Calculations with PET-OMat-S, performed in UPET 0.3.1, were used to establish at which pressure the density of HfPt6Si6 (P6/mmm) came to 12.90 g/cm³ within a tolerance of 0.03 g/cm³. The calculations were restricted to 0, 2.5, 5 and 10 GPa, and no other settings were available.

The search began at 0 GPa, where the result was 12.31 g/cm³. The current value was too low, and because pressure raises the density, the search turned to the side this implied. At 2.5 GPa the result was 12.47 g/cm³. From a linear estimate based on the last two runs, the target was expected at about 9.2 GPa. The next run, at 10 GPa, gave 12.92 g/cm³. This value satisfied the tolerance set for the target, and the search finished after three runs in total.